Task: find which of 10 crystals of space group Fm-3m has a mean nearest-neighbour distance of 2.159 Å within 0.030 Å, calculating the mean nearest-neighbour distance with PBE in ABINIT 10.8.3 for one candidate at a time.

Each candidate's mean atomic mass is known beforehand and given below.

| candidate | mean atomic mass (u) |
|---|---|
| BaSrHf2O6 | 67.79 |
| BaSrTi2O6 | 41.67 |
| Rb2SiF6 | 34.78 |
| Sr2HfTiO6 | 49.76 |
| Rb2ScAgBr6 | 80.32 |
| Na2ScAgF6 | 31.28 |
| Sr2SbPO6 | 42.40 |
| NaAsF6 | 26.49 |
| Na2YAuCl6 | 54.46 |
| Ba2HfTiO6 | 59.70 |

Among crystals of space group Fm-3m, a higher mean atomic mass has mostly gone with a larger mean nearest-neighbour distance in earlier results, and the choice follows this.

For Ba2HfTiO6, tried first, the mean nearest-neighbour distance comes out at 2.194 Å.

Too high, hence Na2YAuCl6, with mean atomic mass 54.46 u, which is lower. It gives 2.859 Å.

The rule of thumb fails for Na2YAuCl6: its result is further from the target. Mean atomic mass does not settle it, so the search continues. To come down, the search turns to a lower mean atomic mass: NaAsF6 (mean atomic mass 26.49 u) yields 1.833 Å.

Linear estimate from the last two results: mean atomic mass about 35.38 u. Closest remaining: Rb2SiF6 at 34.78 u, result 2.020 Å.

A linear estimate places the target near a mean atomic mass of 40.94 u. Of the remaining candidates, BaSrTi2O6 (41.67 u) is closest and yields 2.154 Å.

This is the crystal sought. The search took five runs.